Searching crystals that contain lead for a target minimum direct gap

Among 10 crystals that contain lead, which reaches a minimum direct gap of 2.1 eV to within 0.1 eV? Calculations with GPAW at the RPBE level, one crystal at a time, decide it. Structures were relaxed beforehand with PBEsol. The known mean atomic mass of each candidate:

```
candidate          structure  mean atomic mass (u)
ZnPb3Se2S2              P3m1                   114
Nb2PbO6                   R3                    54
PbZrO3                  P4mm                    69
HfTiPb2O6               Pmm2                    74
BaZr2PbO6             P4/mmm                    62
CsPbBr3               I4/mcm                   116
HgPb2Cl6              I4/mmm                    92
ZrTiPb2O6                R3m                    65
ZrTiPb2O6               Pmm2                    65
HfPbO3      cubic perovskite                    87
```

For crystals that contain lead, earlier results mostly pair a higher mean atomic mass with a smaller minimum direct gap, and this guides the search.

The first candidate is HfPbO3, with a minimum direct gap of 2.5 eV. Since the value is too high, we pick HgPb2Cl6 with its higher mean atomic mass (92 u) and obtain 2.1 eV. This lies close enough to the target of 2.1 eV, which makes this crystal the answer.